The question here is which of 11 crystals that contain scandium has a maximum zone-centre phonon frequency without LO shift of 557.0 cm⁻¹, within 8.0 cm⁻¹. The maximum zone-centre phonon frequency without LO shift is calculated with PBE in Quantum ESPRESSO 7.5, one candidate at a time. Here is the bulk modulus of each candidate, as known from earlier calculations:

```
candidate,bulk modulus (GPa)
Y2ScAlN4 (R3m),179
YScAlN3 (P3m1),190
ScRu (CsCl type),142
YSc2N3 (Immm),181
Sc2AlN3 (P-3m1),212
Sc2AlN3 (I4/mmm),203
ScGaO3 (R32),185
ScInN2 (Pmmn),178
Sc3Al2N5 (Immm),208
RbScCdN2 (P-4m2),45
Sc4InN5 (I4/m),186
```

In earlier results for crystals that contain scandium, the ones with a higher bulk modulus were mostly also the ones with a higher maximum zone-centre phonon frequency without LO shift, and that guided the order of the search. The first calculation, for YScAlN3, gave 649.0 cm⁻¹. That is too high, so the next candidate has a lower bulk modulus: ScInN2, with 178 GPa. It gave 551.7 cm⁻¹. Since that is close enough to 557.0 cm⁻¹, this crystal is the one the search was meant to find, and the search ends after two runs.